Here the task is to find, among 13 crystals that contain beryllium, a crystal with an effective hole mass of 0.35 mₑ, within 0.02 mₑ. The effective hole mass is calculated in GPAW 26.7.0 with r2SCAN, candidate by candidate. The table below lists the band gap of each candidate, taken from calculations made earlier.

| candidate | structure | band gap (eV) |
|---|---|---|
| Mg3Zn2BeCd2S8 | Cmm2 | 2.9 |
| Be2SiGeAs4 | I-4 | 0.9 |
| Zn3BeS4 | P3m1 | 3.2 |
| ZnBe5Cd3Hg3S12 | P31m | 1.2 |
| Be4HgTe5 | I-4 | 2.2 |
| BeCdSn2As4 | I-42m | 0.3 |
| ZnBeS2 | P-4m2 | 3.5 |
| Y2BeP2S | P-6m2 | 1.3 |
| BeO | wurtzite | 8.3 |
| BeSe | zinc blende | 3.1 |
| Be4TeSe3 | P-43m | 2.5 |
| Be3Cd3SeS5 | P3m1 | 2.1 |
| BaBe2As2 | I4/mmm | 0.4 |

Earlier results for crystals that contain beryllium show that those with a larger band gap mostly have a larger effective hole mass. This relation guides the choice among the candidates.

1. First, BeO is calculated. Its effective hole mass comes out as 1.04 mₑ.
2. The value exceeds the target, so the search moves to a smaller band gap, taking Be4TeSe3 (2.5 eV). Its result is 0.34 mₑ.

This crystal meets the target, and the search ends after two runs.